Out of 11 crystals of space group P6_3mc, the aim was to find one with a maximum zone-centre phonon frequency without LO shift of 858.85 cm⁻¹, allowing 30.00 cm⁻¹. Candidates were calculated one after another with r2SCAN in the unnamed plane-wave code. Earlier calculations had given the volume per atom for every candidate. These values are collected in the following table.

```
candidate  volume per atom (Å³)
MoSiC2                    11.62
CdS                       25.39
YScCO                     15.40
LiZnGe                    16.23
TiC                       11.14
Zn2HgTe3                  30.80
TiGeO4                    22.54
NbSiC2                    12.33
H4NF                      10.14
TiSiC2                    11.68
Zn2CdTe3                  30.74
```

For crystals of space group P6_3mc, earlier results indicated that a larger volume per atom mostly went with a lower maximum zone-centre phonon frequency without LO shift. We used this to choose among the candidates. We began with MoSiC2 and obtained 779.60 cm⁻¹. Since the value was below the target, the search moved to a smaller volume per atom with TiC, at 11.14 Å³, which gave 869.85 cm⁻¹. The value was close enough to 858.85 cm⁻¹, and the search stopped with this crystal.